This search looks among 10 crystals that contain indium for a shear modulus of 120.9 GPa within 4.0 GPa. Each candidate is calculated in turn with PBEsol in the unnamed plane-wave code.

Listed here is formation energy for the candidates, as found in earlier calculations.

```
candidate      structure  formation energy (eV/atom)
InAg5                R32                       -0.05
Al4InN5             R-3m                       -0.96
GaIn2AsP2             Cc                       -0.25
InSe                Pnnm                       -0.47
GaInAsP             Pmm2                       -0.26
Sc2AlGa4InO12         P1                       -2.39
InCuAg2            P-6m2                        0.12
ScInCu2O4          P-3m1                       -1.78
In2Ni3Sn           P-6m2                       -0.26
ScInN2            P4/mmm                       -0.88
```

For crystals that contain indium, earlier results indicate that shear modulus mostly falls where formation energy is higher. The search uses this to pick candidates.

For the first candidate, In2Ni3Sn, the shear modulus comes out at 58.8 GPa. Too low. Next is Al4InN5, whose formation energy of -0.96 eV/atom is lower, with a result of 177.9 GPa. From the last two results, a straight line points to a formation energy of about -0.62 eV/atom. Closest to that is InSe, with -0.47 eV/atom, which gives 19.1 GPa. Joining the last two results by a straight line gives a formation energy of about -0.78 eV/atom. ScInN2, with -0.88 eV/atom, is nearest among those left and yields 120.9 GPa. With this result the crystal that was looked for has been found.